Which of 11 films that contain arsenic has a minimum direct gap of 1.601 eV, within 0.080 eV? We calculate the minimum direct gap for one candidate at a time, with PBEsol in GPAW.

The table shows the mean nearest-neighbour distance for each candidate. These values come from earlier calculations.

```
candidate,crystal structure,film,mean nearest-neighbour distance (Å)
CaCd2As2(11-20),P-3m1,6.6 Å,2.718
Al2AsP(11-20),P3m1,15.7 Å,2.378
Tl3AsSe3(11-20),R3m,14.7 Å,2.676
In4AsP3(010),Cm,4.2 Å,2.494
Al3Ga2InAs6(010),Cm,18.3 Å,2.464
AlIn3As2P2(010),Cm,6.2 Å,2.478
Cd2AsBr(11-20),P3m1,8.9 Å,2.582
Al5As3P2(010),Cm,4.0 Å,2.339
NaZnAs(100),P4/nmm,10.3 Å,2.663
Al4GaAs5(100),I-4,9.0 Å,2.491
NaAsF6(001),Fm-3m,4.0 Å,1.826
```

Earlier results hold a useful hint for films that contain arsenic. Those with a larger mean nearest-neighbour distance tend to have a smaller minimum direct gap. So the mean nearest-neighbour distance guides the search.

The search begins with Al4GaAs5(100), which gives 0.545 eV.

This is too low. So we pick a crystal with a smaller mean nearest-neighbour distance: Al5As3P2(010), with 2.339 Å. It gives 2.153 eV.

The straight line through the last two results reaches the target at a mean nearest-neighbour distance of about 2.391 Å, and Al2AsP(11-20) (2.378 Å) is closest among those left. It gives 1.574 eV.

This is the crystal we want. It took three runs to find it.